Search for the strain along [0001] under uniaxial stress that brings the density of CdHgTeS (P3m1) to 6.576 g/cm³, within 0.004 g/cm³, using PBEsol calculations in VASP 6.6.1. Possible settings for the runs: -1.2, 0, +1.2 and +2.4 % only.

The first calculation, at -1.2 %, comes out at 6.663 g/cm³. +1.2 % next, because the value is too high and stretching a crystal usually lowers its density. Result: 6.604 g/cm³. A straight line through the last two runs reaches the target at about +2.3 %. Nearest available setting is +2.4 %, which gives 6.575 g/cm³. This is close enough to 6.576 g/cm³, so the search ends here, after three runs.